## The pressure required for a given band gap of CdSe (wurtzite)

The aim is to establish the pressure for which the band gap of CdSe (wurtzite) lies within 0.007 eV of 0.563 eV. To this end, runs at several settings were made with PBEsol in GPAW. Calculations can be performed only at the following settings: 0, 1, 2 and 4 GPa.

The search begins at 0 GPa, where the value obtained is 0.542 eV. The search began at a setting at the edge of the range, where the value proved too low. This leaves settings on a single side, of which 2 GPa comes next. Its result is 0.611 eV. A linear estimate from the last two results places the target near 0.6 GPa. The run is therefore made at 1 GPa, the closest setting available, and yields 0.578 eV. The search ends without a setting that satisfies the tolerance. The closest result, 0.578 eV, belongs to 1 GPa. The target of 0.563 eV lies between the results for 0 GPa and 1 GPa, and a straight line between them meets it at about 0.6 GPa.